Finding a wanted density among crystals that contain bismuth

This section searches 15 crystals that contain bismuth for a crystal with a density of 8.4 g/cm³, allowing a deviation of 0.1 g/cm³. Calculations with PBE in the unnamed code are carried out for one candidate after another. The following table gives the known mean atomic mass of every candidate.

| candidate | mean atomic mass (u) |
|---|---|
| Bi2Te3 (P-6m2) | 160 |
| Si3Bi2Te2 (P4mm) | 108 |
| Zr2BiP2 (I4/mmm) | 91 |
| ScBiTe3S (P4mm) | 111 |
| EuBi (WC type) | 180 |
| Al3BiO3 (P3m1) | 48 |
| Bi3H2 (P4/mmm) | 126 |
| BiSbS4 (P6/mmm) | 76 |
| BiH (Pmma) | 105 |
| B2Bi3 (P6/mmm) | 130 |
| BiSbP2 (P6/mmm) | 98 |
| BiTe3 (P6/mmm) | 148 |
| BiO5 (R-3m) | 48 |
| TaBi (rock salt) | 195 |
| BiTe (WC type) | 168 |

In earlier results for crystals that contain bismuth, those with a higher mean atomic mass mostly had a higher density. The search relies on this trend when choosing candidates.

The search begins with Al3BiO3, and the calculation gives 4.8 g/cm³.

This is too low, so the next candidate should have a higher mean atomic mass: Bi3H2, with 126 u. It gives 7.3 g/cm³.

The last two results, joined by a straight line, indicate a mean atomic mass of about 160 u. The next candidate is therefore Bi2Te3, whose mean atomic mass of 160 u is closest, and the calculation gives 7.0 g/cm³.

The value for Bi2Te3 runs against the expected trend and lies further from the target. Other factors besides the mean atomic mass play a part, and the search continues. Because the last result is too low, the search moves to a crystal with a higher mean atomic mass, namely TaBi (195 u). The result is 13.0 g/cm³.

A linear estimate from the last two results suggests a mean atomic mass of roughly 168 u. The closest remaining candidate is BiTe (168 u), which yields 8.4 g/cm³.

That result is within the tolerance, so this is the crystal that was sought.